CoNi3Si8 (C2/m): which biaxial strain in the (010) plane gives a volume per atom of 13.06 Å³, to within 0.02 Å³? Calculations with PBE in VASP 6.6.1 should answer this. The available settings are -0.75, 0, +0.75 and +1.5 %. No runs are possible between or beyond them.

At +0.75 % the result is 13.30 Å³. −0.75 % next, because the value is too high and stretching a crystal usually gives it more volume. Result: 13.05 Å³. Target reached: −0.75 % gives 13.05 Å³. Search finished after two runs.